Calculations with MACE-MPA-0, carried out in MACE 0.3.16, are used to find the share of Te replaced by Se at which InSbTe3 (single layer) has a formation energy of -0.32 eV/atom, to within 0.01 eV/atom. At settings other than 0, 33.3, 50, 83.3 and 100 %, no runs could be done.

The first run, at 50 %, gives -0.30 eV/atom. This value is too high. Since a single run does not indicate in which direction to proceed, a second run is made at 33.3 %. It gives -0.26 eV/atom. Since the result departed from the target, the direction is reversed and the next run is at 83.3 %. It yields -0.36 eV/atom. Between the adjacent settings 50 % and 83.3 % the result passes the target of -0.32 eV/atom without either value lying within the tolerance. The nearest result is that of 50 %, -0.30 eV/atom. Interpolating linearly, the target would be reached at about 61 %.